**Determination of the biaxial strain in the (0001) plane at which CdHgTeSe (P3m1) attains a specified density**

This record addresses the following question: at which biaxial strain in the (0001) plane does the density of CdHgTeSe (P3m1) reach 6.809 g/cm³, within 0.010 g/cm³? The answer is determined by calculations with PBE+D3(BJ) in CP2K. Calculations are available only at the following settings: -3, -2, -1 and 0 %.

The first run, at 0 %, gives 6.654 g/cm³. As stretching a crystal usually lowers its density, and the value obtained so far was too low, the search continued with -1 %. The result was 6.732 g/cm³. A linear estimate from the last two results places the target near -2.0 %. The closest setting, -2 %, gives 6.812 g/cm³. As the result falls within the tolerance, the search is complete.